**Tuning the product of resistivity and mean free path of ZrC (rock salt) by share of Zr replaced by Nb**

The task is to locate the share of Zr replaced by Nb at which ZrC (rock salt) reaches a product of resistivity and mean free path of 24.9 ×10⁻¹⁶ Ω m², with a tolerance of 4.0 ×10⁻¹⁶ Ω m². Calculations were done with PBE in VASP. Only the following settings can be checked: 0, 33.3, 66.7 and 100 %.

First, at 33.3 %: 12.8 ×10⁻¹⁶ Ω m². That is too low, and one run does not show which way to go. A second run at 66.7 % gives 9.9 ×10⁻¹⁶ Ω m². The value moved away from the target. At 0 %, on the other side, it is 31.9 ×10⁻¹⁶ Ω m². No available setting meets the target. Neighbours 0 % and 33.3 % bracket 24.9 ×10⁻¹⁶ Ω m², yet both miss the tolerance. Closest: 0 %, at 31.9 ×10⁻¹⁶ Ω m². Linear interpolation puts the target at about 12 %.